## Screening crystals that contain germanium for a chosen band gap

The task: find which of 12 crystals that contain germanium reaches a band gap of 4.928 eV, within 0.060 eV, calculating one candidate at a time with SCAN in VASP 6.6.1. Known values of mean nearest-neighbour distance from earlier calculations:

| candidate | mean nearest-neighbour distance (Å) |
|---|---|
| TaNiGe2 (I4/mmm) | 2.648 |
| ZnGeP2 (I-42d) | 2.341 |
| SiGe (P-3m1) | 2.383 |
| Si3Ge2C (P3m1) | 2.151 |
| HfSi4GeC6 (P3m1) | 1.912 |
| Sc4Au4Ge3Sn (P-43m) | 2.692 |
| Si3Ge (R3m) | 2.360 |
| GeSn (wurtzite) | 2.650 |
| SrPd2Ge2 (I4/mmm) | 2.674 |
| TaWSi2Ge2 (P4mm) | 2.645 |
| HfSiGeO6 (P2) | 1.691 |
| CdGeP2 (I-42d) | 2.394 |

Among crystals that contain germanium, a larger mean nearest-neighbour distance mostly goes with lower values of band gap, according to earlier results. The search uses this.

First comes GeSn, which gives 0.000 eV. Too low. Moving to a smaller mean nearest-neighbour distance, the next candidate is HfSiGeO6 (1.691 Å), which yields 4.950 eV. This crystal is the one looked for, found after two runs.